Among 8 films with (11-20) faces, which reaches an ionisation energy of 5.6 eV to within 0.1 eV? Calculations with VASP at the revPBE+D3(BJ) level, one crystal at a time, decide it. All crystal structures had been relaxed with PBEsol before these calculations.

The table lists the band gap of each candidate, taken from earlier calculations.

| candidate | crystal structure | film | band gap (eV) |
|---|---|---|---|
| KHgSb(11-20) | P6_3/mmc | 7.2 Å | 0.32 |
| Ca2BrCl3(11-20) | P-6m2 | 4.7 Å | 4.79 |
| GaInP2(11-20) | P3m1 | 8.0 Å | 1.74 |
| AlAuTe2(11-20) | R3m | 8.9 Å | 1.39 |
| CaLiGaAs2(11-20) | P3m1 | 8.3 Å | 0.72 |
| Al4SbAsP2(11-20) | R3m | 4.0 Å | 1.96 |
| GaInN2(11-20) | P3m1 | 5.0 Å | 0.70 |
| Li2AlAuAs2(11-20) | R3m | 8.5 Å | 0.60 |

For films with (11-20) faces, earlier results mostly pair a larger band gap with a higher ionisation energy, and this guides the search. For CaLiGaAs2(11-20), the first candidate, the result is 4.0 eV. Since the value is too low, we pick GaInP2(11-20) with its larger band gap (1.74 eV) and obtain 5.3 eV. A linear estimate from the last two results points to a band gap near 1.98 eV, so we take Al4SbAsP2(11-20) (1.96 eV), the nearest remaining, and get 5.6 eV. The target, 5.6 eV, is met within tolerance, so the search ends with this crystal after three runs.